### Tuning the refractive index of MgSe (NiAs type) by share of Se replaced by S

For MgSe (NiAs type), the question is which share of Se replaced by S gives a refractive index of 2.44 within 0.01. Each run is an LDA calculation in VASP. The crystal structures were relaxed beforehand with r2SCAN. Calculations are available only at 0, 16.7, 66.7, 83.3 and 100 %.

A first calculation at 83.3 % yields 2.40. The value is below the target. With one point the direction is unknown, so the next run is at 66.7 %, giving 2.44. This satisfies the tolerance. No more settings are tried.